For Cu2GeS3 (Cc), we look for the biaxial strain in the (001) plane at which the density equals 4.619 g/cm³ to within 0.009 g/cm³. Each run uses PBEsol in VASP 6.6.1. Calculations can be done at -1, 0, +1 and +2 % only, which sets the resolution of the answer.

A first run at +2 % yields 4.450 g/cm³. Setting 0 % is tried next and gives 4.565 g/cm³. The choice follows from the last result being too low, since stretching a crystal usually lowers its density.

From the last two runs, a linear estimate gives -0.9 %. At -1 %, the closest available setting, the result is 4.623 g/cm³. This is within the tolerance, so the search stops here.

Table of runs to date, in the order performed:

```
strain (%)  density (g/cm³)
2                     4.450
0                     4.565
-1                    4.623
```